# Setting the minimum direct gap of Zn3HgSe2S2 (Cm) by strain along [100] under uniaxial stress

This section determines the strain along [100] under uniaxial stress at which Zn3HgSe2S2 (Cm) has a minimum direct gap of 1.46 eV, within 0.01 eV, using HSE06@PBE in GPAW 26.7.0. The crystal structures were relaxed with r2SCAN before these calculations. Calculations can only be run at -1.5, -0.75, 0, +0.75 and +1.5 %.

A first run at 0 % results in 1.40 eV. With the value below the target and only one run so far, a second run at −0.75 % is needed. It yields 1.43 eV.

Drawing a straight line through the last two results puts the target near −1.50 %, so the next run is at −1.5 %. It gives 1.46 eV. The target is reached at −1.5 %, with 1.46 eV.